Screening crystals that contain iron for a given net spin moment per atom

This section searches 12 crystals that contain iron for a crystal with a net spin moment per atom of 0.779 μB, allowing a deviation of 0.060 μB. Calculations with r2SCAN+rVV10 in the unnamed plane-wave code are carried out for one candidate after another. Structural relaxation was done separately, with PBE, before the properties were calculated.

Values of the density of states near the Fermi level for the candidates are known from earlier calculations and are collected below.

```json
[
  {"candidate": "Fe3RuN", "structure": "C2", "DOS within 0.2 eV of the Fermi level (states/eV per atom)": 0.717},
  {"candidate": "Fe2CoNi", "structure": "Cm", "DOS within 0.2 eV of the Fermi level (states/eV per atom)": 0.682},
  {"candidate": "FeCoNi", "structure": "P3m1", "DOS within 0.2 eV of the Fermi level (states/eV per atom)": 0.950},
  {"candidate": "SrZrFe2O6", "structure": "P4/mmm", "DOS within 0.2 eV of the Fermi level (states/eV per atom)": 0.458},
  {"candidate": "Fe2O3", "structure": "R-3c", "DOS within 0.2 eV of the Fermi level (states/eV per atom)": 0.573},
  {"candidate": "Fe3Co2Ni", "structure": "P-3m1", "DOS within 0.2 eV of the Fermi level (states/eV per atom)": 1.120},
  {"candidate": "FeNi", "structure": "P4/mmm", "DOS within 0.2 eV of the Fermi level (states/eV per atom)": 0.595},
  {"candidate": "Fe4Co3Pt", "structure": "P4/mmm", "DOS within 0.2 eV of the Fermi level (states/eV per atom)": 0.693},
  {"candidate": "MnFeNi", "structure": "I4mm", "DOS within 0.2 eV of the Fermi level (states/eV per atom)": 0.559},
  {"candidate": "Fe4Ni", "structure": "I4/m", "DOS within 0.2 eV of the Fermi level (states/eV per atom)": 0.622},
  {"candidate": "FeSnBi2O6", "structure": "Cm", "DOS within 0.2 eV of the Fermi level (states/eV per atom)": 0.124},
  {"candidate": "LaYFe2O6", "structure": "P4/mmm", "DOS within 0.2 eV of the Fermi level (states/eV per atom)": 0.305}
]
```

Earlier results for crystals that contain iron show that those with a higher density of states near the Fermi level mostly have a larger net spin moment per atom. This guides the choice of candidates.

The first candidate is Fe3Co2Ni, whose net spin moment per atom comes out as 2.267 μB.

Because the last result is too high, the search moves to a crystal with a lower density of states near the Fermi level, namely MnFeNi (0.559 states/eV per atom). The result is 2.228 μB.

Since the result is above the target, a crystal with a lower density of states near the Fermi level is chosen next. This is FeSnBi2O6, whose density of states near the Fermi level is 0.124 states/eV per atom, and its result is 0.402 μB.

A linear estimate from the last two results suggests a density of states near the Fermi level of roughly 0.214 states/eV per atom. The closest remaining candidate is LaYFe2O6 (0.305 states/eV per atom), which yields 0.761 μB.

The search is complete: LaYFe2O6 gives 0.761 μB, close enough to 0.779 μB, after four runs.